The question here is at which pressure the volume per atom of YS (rock salt) reaches 20.22 Å³, within 0.02 Å³. We answer it with PBEsol calculations in VASP. The available settings are limited to 0, 0.5, 1 and 2 GPa.

The first calculation is done at 0 GPa. It comes out at 20.32 Å³.

Our current value is too high, and pressure lowers the volume per atom. The search therefore moves to 0.5 GPa, which gives 20.23 Å³.

This is close enough to the target, and no further runs are needed.